Which of 9 crystals of space group I2_12_12_1 had a Young's modulus of 92 GPa, to within 7 GPa, was determined by calculating one candidate at a time with PET-OMat-S in UPET 0.3.1. Before the search, the mean nearest-neighbour distance of each candidate was known from earlier calculations. The values were these.

\begin{tabular}{lr}
\hline
candidate & mean nearest-neighbour distance (Å) \\
\hline
AlGaPN & 2.06 \\
AlGaAsP & 2.42 \\
Al3AgAsPTe2 & 2.53 \\
MgSiSbAs & 2.52 \\
InCuTeS & 2.47 \\
AlGaAsN & 2.09 \\
SiC & 1.81 \\
GeSn2Pb & 2.79 \\
Si2GeC & 2.07 \\
\hline
\end{tabular}

Earlier results for crystals of space group I2_12_12_1 had shown that those with a larger mean nearest-neighbour distance mostly had a lower Young's modulus. This guided the choice of candidates.

1. The search started with Al3AgAsPTe2, for which the result was 39 GPa.
2. Since the value was below the target, the search moved to a smaller mean nearest-neighbour distance with AlGaAsP, at 2.42 Å, which gave 108 GPa.
3. From the last two results, a straight line gave a mean nearest-neighbour distance of roughly 2.45 Å for the target. InCuTeS, with 2.47 Å, was nearest among those left and gave 52 GPa.

The search ended without a match. From the results so far and the rule that guided the search, the wanted crystal was expected to have a mean nearest-neighbour distance between 2.42 Å and 2.47 Å, but none of the untried candidates fell in that range. The closest result was that of AlGaAsP, at 108 GPa.